**Finding a crystal with a given effective hole mass among crystals that contain aluminium**

Among 9 crystals that contain aluminium, we looked for an effective hole mass of 4.099 mₑ, within 0.009 mₑ. The effective hole mass was computed with PBE+D3 in GPAW 26.7.0 for one candidate at a time. We took the structures from earlier relaxations with r2SCAN.

We list below the band gap of each candidate. The values come from earlier calculations.

| candidate | structure | band gap (eV) |
|---|---|---|
| Al3SbAs2 | P3m1 | 0.61 |
| Al8In2Sb5P5 | Cm | 0.53 |
| GaAlSb2 | Pmc2_1 | 0.52 |
| Al5Ga3Sb7As | P1 | 0.35 |
| Al5Ga3Sb2As6 | Cm | 0.73 |
| Al5Ga3As8 | Cm | 1.10 |
| Al5Ga3Sb3As5 | Cm | 0.32 |
| Al5Ga3Sb8 | Cm | 0.50 |
| AlPO4 | I-4 | 5.89 |

We guided the choice by a trend seen in earlier results for crystals that contain aluminium. Those with a larger band gap mostly show a larger effective hole mass.

1. For Al5Ga3Sb8, the first candidate, the effective hole mass is 0.106 mₑ.
2. To raise the result, we chose AlPO4, whose band gap is larger (5.89 eV). This gives 4.094 mₑ.

Its value matches 4.099 mₑ within the tolerance, so this crystal is the one we looked for.